The aim was to find the strain along [001] under uniaxial stress at which the transverse strain of LaYAl2O6 (I-42m) reached −0.285 %, within 0.030 %. This was done with PBEsol calculations in VASP. Runs could be performed only at -1, -0.5, +0.5 and +1 %.

Starting at −0.5 %, the first result was 0.156 %. Because a crystal that is stretched in one direction usually shrinks across it, and the value obtained so far was too high, the appropriate next setting was +0.5 %. It gave −0.153 %. Drawing a straight line through the last two results placed the target near +0.93 %. The closest setting available was +1 %, and it gave −0.304 %. The search was therefore finished, having reached −0.285 % within the tolerance.